Search among crystals of space group R-3m that contain oxygen for a wanted lattice parameter c

Calculations with optB88-vdW (CP2K 2026.2) were run on one candidate after the other to find which of 9 crystals of space group R-3m that contain oxygen has a lattice parameter c of 17.51 Å, with a tolerance of 0.09 Å.

The table that follows gives the mean atomic mass of each candidate, known in advance.

```json
[
  {"candidate": "LiCoO2", "mean atomic mass (u)": 24.47},
  {"candidate": "GaAgO2", "mean atomic mass (u)": 52.40},
  {"candidate": "RbLuO2", "mean atomic mass (u)": 73.11},
  {"candidate": "CoAgO2", "mean atomic mass (u)": 49.70},
  {"candidate": "AgBiO2", "mean atomic mass (u)": 87.21},
  {"candidate": "HfSnO4", "mean atomic mass (u)": 60.20},
  {"candidate": "CoPtO2", "mean atomic mass (u)": 71.50},
  {"candidate": "YCuO2", "mean atomic mass (u)": 46.11},
  {"candidate": "CuRhO2", "mean atomic mass (u)": 49.61}
]
```

The choice of candidates was guided by earlier results for crystals of space group R-3m that contain oxygen, in which those with a higher mean atomic mass mostly show a larger lattice parameter c.

First in line is CuRhO2, yielding 17.34 Å. Since the value falls short, a candidate with a higher mean atomic mass comes next. That is GaAgO2 (52.40 u), which gives 18.88 Å. Too high. A crystal with a lower mean atomic mass is chosen, CoAgO2 (49.70 u), and gives 18.26 Å. At the end of the search, no candidate matched. The results so far, combined with the rule that guided the selection, narrow the expected mean atomic mass to values between 49.61 u and 49.70 u. No candidate left untried falls within these bounds. The closest result, 17.34 Å, was obtained for CuRhO2 over three runs in total.